At which biaxial strain in the (0001) plane does the mean nearest-neighbour distance of Ge (P6_3/mmc) come to 2.511 Å, within 0.002 Å? Calculations with PBE, carried out in CP2K, are used to answer this. The settings for which runs can be made are limited to -2.4, -1.2, 0, +1.2 and +2.4 %. Values between or beyond these cannot be calculated.

A first run is made at -1.2 %. It gives 2.478 Å. With the value too low, the choice of the next setting follows from physics: stretching a crystal usually moves its atoms apart. The run at +1.2 % gives 2.507 Å. The change was in the right direction but too small. Moving further, to +2.4 %, gives 2.511 Å. The result agrees with the target of 2.511 Å within the tolerance, so the search is complete after three runs.

All of the runs discussed above appear in the following table, in chronological order.

| strain (%) | mean nearest-neighbour distance (Å) |
|---|---|
| -1.2 | 2.478 |
| 1.2 | 2.507 |
| 2.4 | 2.511 |